**Targeting a given refractive index within crystals that contain magnesium**

The candidates are 13 crystals that contain magnesium, and the target is a refractive index of 2.8, within 0.1. Calculations with PBEsol in VASP treat them one at a time. For each candidate, the band gap is known from earlier calculations and appears in the following table.

| candidate | structure | band gap (eV) |
|---|---|---|
| Mg3SiGe2P3N3 | P31m | 1.4 |
| Mg3CdF8 | C2/m | 5.2 |
| MgScS2I | I-4m2 | 2.0 |
| Ba2MgS3 | P-3m1 | 1.9 |
| Mg4TiN4 | P-43m | 2.3 |
| Mg3CdO4 | Pm | 1.7 |
| CaMgFeH6 | F-43m | 1.5 |
| MgH2 | Pa-3 | 2.4 |
| Mg3CdF8 | Pm-3m | 4.6 |
| SrMgTe2 | R-3m | 1.6 |
| Mg4CdS5 | I-4m2 | 2.6 |
| Mg6TeSO12 | R-3 | 2.8 |
| Mg2HfTiO6 | I4/m | 2.6 |

Among crystals that contain magnesium, a larger band gap mostly goes with a lower refractive index, according to earlier results. The search uses this trend to pick the next candidate.

The first candidate is Mg3CdF8 (Pm-3m), with a refractive index of 1.5. The value is too low, which points to a smaller band gap. The next candidate, Mg3SiGe2P3N3 at 1.4 eV, gives 2.8. This crystal is the one sought, which ends the search after two runs.